# The volume per atom across crystals that contain zinc: finding a match to a target

We have 11 crystals that contain zinc and want one with a volume per atom of 11.145 Å³, give or take 0.700 Å³. The volume per atom is obtained from r2SCAN calculations in VASP, for one candidate after another. We already have the mean atomic mass for all candidates. These values are listed here.

\begin{tabular}{lrr}
\hline
candidate & structure & mean atomic mass (u) \\
\hline
ZnCdSe2 & P3m1 & 84 \\
MgZn2CdTe2Se2 & Cmm2 & 85 \\
ZnSiSbAs & Pc & 73 \\
Zn4Te3Se & P-43m & 90 \\
Mg3Zn2Cd3O8 & Pmm2 & 42 \\
LuZnCuAs2 & P3m1 & 91 \\
MgZnO2 & R-3m & 30 \\
CsZnP & P-6m2 & 76 \\
ZnPdO2 & R-3m & 51 \\
ZnCd2HgSe4 & Pm & 101 \\
Zn2Sn2SbAs2P & C2 & 84 \\
\hline
\end{tabular}

Earlier results for crystals that contain zinc show that those with a higher mean atomic mass mostly have a larger volume per atom. This guides the choice of the next candidate.

The first candidate is MgZn2CdTe2Se2, with a volume per atom of 28.139 Å³. To bring the value down, we pick MgZnO2, whose mean atomic mass of 30 u is lower. This yields 9.504 Å³. A linear estimate based on the last two results suggests a mean atomic mass of about 35 u. We therefore calculate Mg3Zn2Cd3O8, whose mean atomic mass of 42 u is the nearest remaining, and find 10.929 Å³. So this crystal is the answer, matching 11.145 Å³ closely enough.